**Finding the strain along [0001] under uniaxial stress that gives GaInO3 (R-3) a target minimum direct gap**

I wanted to find the strain along [0001] under uniaxial stress at which the minimum direct gap of GaInO3 (R-3) reaches 3.626 eV, within 0.007 eV, using HSE06+D3(BJ) calculations in VASP 6.6.1. The geometries come from a prior relaxation with PBEsol. My runs are restricted to a fixed set of settings, namely -0.8, 0, +0.8 and +1.6 %.

Starting point: -0.8 %, result 3.642 eV.

I started at the end of the available range and got a value that was too high. That leaves only the settings on one side, and I continued with 0 %, which gave 3.606 eV.

I found no setting that gives 3.626 eV within the tolerance. The settings -0.8 % and 0 % are adjacent, and their results lie on either side of the target without reaching it. Of the two, -0.8 % comes closest with 3.642 eV. Interpolating linearly, the target would be reached at about -0.44 %.